Task: find the strain along [100] under uniaxial stress at which the volume per atom of Ni3Sn2Bi2 (Cm) reaches 19.02 Å³, within 0.01 Å³. Each trial is a PBEsol calculation in VASP. For this exercise, the available settings are limited to 0, +1, +2 and +3 %.

At 0 %, the first run gives 18.94 Å³. So far the result is too low, and it is known that stretching a crystal usually gives it more volume. The search therefore continues with +2 % and obtains 19.11 Å³. A straight line through the last two runs reaches the target at about +0.9 %. The nearest available setting is +1 %, which gives 19.03 Å³. That is close enough to 19.02 Å³ to lie within the tolerance, so the search stops after three runs.